# Finding the strain along [001] under uniaxial stress that gives BaSrTi2O6 (P4/mmm) the wanted transverse strain

The question here is which strain along [001] under uniaxial stress gives BaSrTi2O6 (P4/mmm) a transverse strain of −0.10 %, within 0.02 %, and we settled it with PET-MAD-S 1.6 calculations in UPET. The available runs are restricted to -1, -0.5, +0.5 and +1 %, and intermediate settings were not computed.

Starting at −0.5 %, we obtain 0.13 %. The value so far is too high, and since a crystal that is stretched in one direction usually shrinks across it, the next run moved to +1 %, which gave −0.23 %. From a straight line through the two latest points, the target should lie at about +0.46 %. The closest setting, +0.5 %, gives −0.11 %. That is close enough to the target, −0.10 %, and the search stops here after three runs.

Taken together, the runs described above are shown in the table below in the sequence in which they were done.

| strain (%) | transverse strain (%) |
|---|---|
| −0.5 | 0.13 |
| 1 | −0.23 |
| 0.5 | −0.11 |